Among 9 crystals that contain gallium, the aim is to find one with a mean nearest-neighbour distance of 2.9414 Å, within 0.0300 Å, calculating one candidate at a time with r2SCAN in the unnamed code. The mean atomic mass is already known for every candidate and is listed below.

<table>
<tr><th>candidate</th><th>structure</th><th>mean atomic mass (u)</th></tr>
<tr><td>GaSn</td><td>I-4m2</td><td>94.22</td></tr>
<tr><td>ZnGaSbS</td><td>R3m</td><td>72.23</td></tr>
<tr><td>GaIn3AsN3</td><td>P3m1</td><td>66.39</td></tr>
<tr><td>CaGaGeH</td><td>P3m1</td><td>45.86</td></tr>
<tr><td>AlGaIn2O6</td><td>R3</td><td>42.23</td></tr>
<tr><td>Ga3AuAs2Se2</td><td>P-4m2</td><td>89.24</td></tr>
<tr><td>LaGa</td><td>Cmcm</td><td>104.32</td></tr>
<tr><td>AlGaSbN</td><td>Pmm2</td><td>58.12</td></tr>
<tr><td>LiGaSeS</td><td>I2_12_12_1</td><td>46.92</td></tr>
</table>

Earlier results for crystals that contain gallium show that those with a higher mean atomic mass mostly have a larger mean nearest-neighbour distance. This guides the choice among the candidates.

1. First, GaIn3AsN3 is calculated, giving a mean nearest-neighbour distance of 2.1925 Å.
2. Too low a result points to a higher mean atomic mass, and LaGa, at 104.32 u, is calculated next, yielding 2.9304 Å.

Here the tolerance is met, and this crystal is the one that was looked for.